The task: find the thickness of a film with (10-10) faces that gives BeO (wurtzite) a band gap of 5.772 eV, within 0.005 eV. We use PBEsol in Quantum ESPRESSO. Only the settings 4.7, 9.3, 14 and 18.7 Å are available for a run, and the search stays within them.

We start at 9.3 Å and obtain 5.718 eV. This is too low, and a single run does not show which way to go. A second run at 18.7 Å gives 5.782 eV. The target lies between the results at 9.3 Å and 18.7 Å, so the next run is at 14 Å, between them. It gives 5.769 eV. That is close enough to the target of 5.772 eV, and the search ends here.